At which biaxial strain in the (001) plane does the mean nearest-neighbour distance of Ga4As3P (Amm2) come to 2.4553 Å, to within 0.0030 Å? We answer this question with PET-OMat-S calculations in UPET 0.3.1. The admissible settings for a run are -3, -1.5, 0, +1.5 and +3 %. No other values can be treated.

We begin at 0 %, which yields 2.4408 Å. We know from physics that stretching a crystal usually moves its atoms apart. With the present value too low, the appropriate next setting is +1.5 %, and the calculation there gives 2.4544 Å. At +1.5 % we obtain 2.4544 Å, which is within the required tolerance of the target. This concludes the search after two runs.